To identify which of 10 crystals of space group P6/mmm had a transverse speed of sound of 3.92 km/s within 0.06 km/s, the candidates were calculated individually with PET-OMat-S in UPET.

The mean atomic mass of each candidate was already known and is listed in the following table.

| candidate | mean atomic mass (u) |
|---|---|
| WMoO6 | 46.97 |
| LaRu3Sn2 | 113.26 |
| HfFe6Si6 | 52.47 |
| TiFe6Si6 | 42.42 |
| FeNiGe2 | 64.95 |
| LaTiGa4 | 77.61 |
| YMn2Al3 | 46.62 |
| LaNi3Sn2 | 92.07 |
| LaFe5 | 69.69 |
| CaZrCo10 | 60.05 |

For crystals of space group P6/mmm, previous results indicated that the mean atomic mass and the transverse speed of sound mostly moved in opposite directions, those with a higher mean atomic mass having a lower transverse speed of sound. This informed the selection. Starting with FeNiGe2, the calculation gave 2.98 km/s. As the value fell short of the target, the next candidate was TiFe6Si6, whose mean atomic mass was lower at 42.42 u. The result was 3.92 km/s. This crystal satisfied the requirement of 3.92 km/s, and the search closed after two runs.